## Finding the pressure at which CrMoCN (P-6m2) reaches a target mean nearest-neighbour distance

The aim here is to find the pressure at which the mean nearest-neighbour distance of CrMoCN (P-6m2) equals 2.071 Å to within 0.001 Å. The calculations use PET-MAD-S 1.6 as implemented in UPET. Calculations are available only at 0, 2, 4 and 8 GPa.

The first run, at 0 GPa, gives 2.076 Å.

It is known that pressure usually brings the atoms closer together. Given a result that is too high, the search continued with 2 GPa, which gave 2.071 Å. This satisfies the tolerance around the target 2.071 Å, and the search concludes after two runs.